Search for the share of B replaced by Al that brings the shear modulus of BP (zinc blende) to 89 GPa, within 6 GPa. The values are calculated with PBEsol in Quantum ESPRESSO. The set of possible settings is fixed. It consists of 0, 33.3, 66.7 and 100 %.

The first run is at 100 %. It gives 46 GPa.

A value that is too low at an end setting leaves one direction open. The search takes that direction. 66.7 % gives 62 GPa.

By a linear estimate the target lies near 11 %. The nearest setting available is 0 %. Result: 163 GPa.

The last two runs define a straight line. It hits the target near 49 %. The run at 33.3 %, the nearest setting, gives 93 GPa.

The result is close enough to the target 89 GPa. No further run is needed.